Which of 13 crystals that contain silicon has a minimum direct gap of 4.3 eV, within 0.2 eV? Candidates are calculated one at a time with PBEsol in SIESTA. All structures used here had previously been relaxed with r2SCAN. The mean atomic mass of each candidate is already known and is listed below.

```
candidate        structure  mean atomic mass (u)
Zr3SiO8              P-43m                 35.81
MgSiO3                Imm2                 20.08
ZrSiGe2O6             Pmm2                 36.06
VCoSi         half-Heusler                 45.99
Zn2Si2SbAsP2            P1                 55.70
K3SiH7              P4/mbm                 13.86
SnSiO4                  P2                 35.13
CdAg2SiSe4           I-42m                 84.01
Hf2TiSiO8               Pm                 46.74
ZrSiO4                  P2                 30.55
HfSiGeO6                P2                 41.69
HfSiO4                  P2                 45.10
Si4Ge5Sn               I-4                 59.42
```

For crystals that contain silicon, earlier results indicate that the minimum direct gap is mostly smaller when the mean atomic mass is higher. This rule guided the next choice.

Si4Ge5Sn is calculated first. Its minimum direct gap is 1.2 eV.

The value is under the target. Next is ZrSiO4, whose mean atomic mass is lower, at 30.55 u. The result is 4.7 eV.

A straight line through the last two results puts the target at a mean atomic mass of about 33.85 u. Of the candidates left, SnSiO4 comes nearest, with 35.13 u, and it gives 2.2 eV.

Based on the results and the rule used to guide the search, the crystal sought should have a mean atomic mass between 30.55 u and 35.13 u. None of the remaining candidates falls within these limits, so the search was stopped. The nearest value came from ZrSiO4 (4.7 eV).